Question: at which biaxial strain in the (10-10) plane does the volume per atom of Te (P3_221) reach 32.3 Å³, within 0.1 Å³? Calculations with PBE+D3(BJ) in VASP answer it. Only the settings -2, -1, 0, +1 and +2 % are available for runs.

Starting at 0 %, the result is 32.0 Å³. So far the value is too low, and stretching a crystal usually gives it more volume. Hence the next run uses +2 %. Result: 32.6 Å³. The last two runs give a linear estimate of about +1.0 %. At +1 %, the nearest available setting, the result is 32.3 Å³. This lies within the tolerance of the target, so no further run is needed. Total: three runs.